There are 13 crystals of space group Cm that contain silver to choose from. We want a formation energy of 0.0940 eV/atom, with a tolerance of 0.0200 eV/atom. Quantum ESPRESSO 7.5 computes one candidate at a time with PBE. The following table shows the mean atomic mass for each candidate. These values are known in advance.

```
candidate    mean atomic mass (u)
CuAg2TeS3Br                 72.87
Al3Co2Ag2                   59.22
CuAg2TeS3Cl                 67.31
CoCu4Ag                     70.16
InAgSn                     113.80
Al5Cu3AgAu                  63.04
Cu4AgPt                     92.86
NaAgN2O4                    27.86
CuAg2TeS3I                  78.75
KAgN2O4                     29.87
Cu4AgRh                     77.49
NiCu4Ag                     70.12
CuAgN2O4                    32.93
```

The choice rests on earlier results for crystals of space group Cm that contain silver. There, a higher mean atomic mass mostly comes with a higher formation energy. The first candidate is CoCu4Ag. Its formation energy comes out as 0.2064 eV/atom. This is too high. So a crystal with a lower mean atomic mass comes next. That is Al3Co2Ag2, with a mean atomic mass of 59.22 u. It gives -0.1266 eV/atom. A linear estimate asks for a mean atomic mass of about 66.47 u. Of the remaining crystals, CuAg2TeS3Cl is nearest, with 67.31 u. This gives -0.1802 eV/atom. CuAg2TeS3Cl breaks the rule of thumb. Its result moved away from the target. The mean atomic mass does not settle the matter alone. We keep searching. Since the value falls short, we turn to NiCu4Ag, with a higher mean atomic mass of 70.12 u. The result is 0.0879 eV/atom. This matches the target of 0.0940 eV/atom. The crystal sought is found after four runs.